**The lattice parameter a of WMoO6 (P4/mmm) as a function of pressure, and where it meets the target**

At what pressure does the lattice parameter a of WMoO6 (P4/mmm) come to 3.7877 Å, within 0.0020 Å? Calculations with PBEsol in VASP will settle this. We should keep in mind that runs can only be made at the following settings: 0, 2.5, 5 and 7.5 GPa.

We begin at 0 GPa and obtain 3.7995 Å. The value so far is too high. Since pressure usually shortens the lattice parameters, the next setting should lie on the side this indicates, and so we take 5 GPa, which gives 3.7739 Å.

The straight line through the two most recent results crosses the target close to 2.3 GPa. So we run at 2.5 GPa, the nearest setting, and get 3.7864 Å. The result is close enough to the target of 3.7877 Å, and no further runs are needed.